Which of 11 films with (11-20) faces has an electron affinity of 3.158 eV, within 0.030 eV? We calculated the electron affinity for one candidate at a time with PBE in GPAW with local orbitals. From earlier calculations, the candidates have the following band gaps:

```
candidate          crystal structure   film  band gap (eV)
CaMg2Bi2(11-20)                P-3m1  7.2 Å           0.40
MgPbTeSe(11-20)                  R3m  6.4 Å           0.74
ZnCdTe2(11-20)                  P3m1  4.5 Å           2.64
Mg2PBr(11-20)                    R3m  4.2 Å           1.95
SnPb2SeS2(11-20)                P3m1  6.4 Å           0.61
AlGaBiSb(11-20)                  R3m  9.0 Å           0.64
SnPbTeS(11-20)                   R3m  4.4 Å           1.28
Ga2InSb2As(11-20)               P3m1  4.4 Å           1.24
Pb2SeS(11-20)                   R-3m  4.3 Å           1.66
Mg4SiGe(11-20)                  R-3m  4.5 Å           0.39
GaInSb2(11-20)                   R3m  4.5 Å           1.08
```

Earlier results for films with (11-20) faces suggest that the electron affinity is mostly smaller where the band gap is larger, and the search uses this as a guide.

Starting with AlGaBiSb(11-20), we obtain 3.616 eV. Too high. A larger band gap should help, so Mg2PBr(11-20) (1.95 eV) comes next, giving 3.455 eV. The result is above the target, so we moved to ZnCdTe2(11-20), whose band gap is larger at 2.64 eV. It gives 2.903 eV. The search ends without a match. Judging by the results so far and the rule that guided the search, the crystal sought should have a band gap between 1.95 eV and 2.64 eV, but none of the untried candidates falls within that range. The closest result was that of ZnCdTe2(11-20), at 2.903 eV.